**The mean nearest-neighbour distance of Cu6SeS5 (P3m1) as a function of the pressure**

Calculations with SIESTA 5.4.2, using PBE, are employed to determine the pressure at which the mean nearest-neighbour distance of Cu6SeS5 (P3m1) equals 2.248 Å to within 0.002 Å. Calculations are, however, available only at 0, 1.5, 3 and 4.5 GPa, so the answer must be drawn from these settings alone.

The calculation at 4.5 GPa returns 2.230 Å. 1.5 GPa is the setting taken next. The reasoning is straightforward: the value is at present too low, and pressure usually brings the atoms closer together. At 1.5 GPa the calculation gives 2.249 Å. The result lies within the tolerance, so no further runs are needed. The runs, interpolated, suggest that 2.248 Å itself corresponds to approximately 1.66 GPa.